Finding a target elastic constant C44 among crystals of space group R3m

Which of 9 crystals of space group R3m has an elastic constant C44 of 41.54 GPa, within 1.00 GPa? The elastic constant C44 is calculated for one candidate at a time, with LDA in CP2K 2026.2.

The volume per atom of every candidate is known from earlier calculations. Here they are.

```
candidate   volume per atom (Å³)
BiAsTe2S                    27.2
Ga2AsP                      20.9
LaYGeI2                     32.9
Ga2TeSe                     26.3
Ge4TeSe3                    22.7
Hg2TeS                      29.2
BiSbSe3                     26.4
GeBi2Te2S2                  26.8
ScGeBiTe4                   29.1
```

We can use a trend here. Earlier results for crystals of space group R3m show that the elastic constant C44 is mostly lower where the volume per atom is larger. This points to the next candidate.

First up: BiSbSe3, with an elastic constant C44 of 35.84 GPa.

This falls short. A smaller volume per atom should help, so Ge4TeSe3 is tried. Its volume per atom is 22.7 Å³, its result 41.67 GPa.

The result matches 41.54 GPa within the tolerance. The search among the crystals stops here.